**The change in volume per atom of yttrium-doped crystals that contain oxygen and a search for a set value**

Which of 9 yttrium-doped crystals that contain oxygen has a change in volume per atom of -1.39 %, within 0.20 %? We calculate the change in volume per atom for one candidate at a time, using PBEsol in GPAW. We already have the distance to the site's neighbours for each candidate from earlier calculations. Here they are.

| candidate | crystal structure | defect | mean distance to neighbours (Å) |
|---|---|---|---|
| La2SO2 | P-3m1 | Y-doped, cell of 30 atoms | 2.274 |
| ZrO2 | Ccce | Y-doped, +2% biaxial strain in the (110) plane, cell of 24 atoms | 2.270 |
| ZnCdO2 | P3m1 | Y-doped, cell of 36 atoms | 2.149 |
| LaCuO2 | R-3m | Y-doped, cell of 32 atoms | 2.301 |
| Zr3GeO8 | I-42m | Y-doped, cell of 24 atoms | 2.303 |
| La2O3 | P-3m1 | Y-doped, cell of 30 atoms | 2.410 |
| Zr3HfO8 | Pmm2 | Y-doped, cell of 24 atoms | 2.238 |
| LaCO | C2/m | Y-doped, cell of 24 atoms | 2.290 |
| Ba2H3NO6 | P-62m | Y-doped, cell of 24 atoms | 2.585 |

For yttrium-doped crystals that contain oxygen, earlier results show that the distance to the site's neighbours and the change in volume per atom mostly move in opposite ways. So a larger distance to the site's neighbours points to a smaller change in volume per atom. I chose candidates with this in mind.

For Y-doped ZnCdO2, the first candidate, we get 2.54 %. The result is above the target. The next candidate should have a larger distance to the site's neighbours. We choose Y-doped La2SO2, at 2.274 Å. It gives -1.40 %. This result is within the tolerance, so the search is over. This is the crystal we wanted.